## Picking out one of the crystals that contain bismuth by its elastic constant C33

We are looking for a crystal among 9 crystals that contain bismuth whose elastic constant C33 is 248.79 GPa to within 8.00 GPa. The elastic constant C33 is calculated for one candidate after another, using PBEsol in VASP. Earlier calculations already give the mean nearest-neighbour distance of each candidate, as listed in the following table.

\begin{tabular}{lrr}
\hline
candidate & structure & mean nearest-neighbour distance (Å) \\
\hline
ScAl2BiO6 & R3 & 1.9553 \\
InCdBiTe & R3m & 2.8592 \\
LuGa2BiO6 & P4/mmm & 2.0557 \\
B3BiSbAs & P3m1 & 2.1759 \\
BaAgBi & P6\_3/mmc & 3.1086 \\
Na6BiSb & P-6m2 & 3.1206 \\
CdBi2O6 & P-31m & 2.1486 \\
TlBiSe2 & R-3m & 3.0112 \\
BiAs & R3m & 2.8266 \\
\hline
\end{tabular}

Earlier results for crystals that contain bismuth show that those with a larger mean nearest-neighbour distance mostly have a lower elastic constant C33. We used this to guide our choice of candidates.

Our first choice is BiAs, with a calculated elastic constant C33 of 56.99 GPa. Since we are below the target, we look for a smaller mean nearest-neighbour distance. For ScAl2BiO6 it is 1.9553 Å, and the result is 243.06 GPa. This is the crystal we were looking for, so the search ends here after two runs.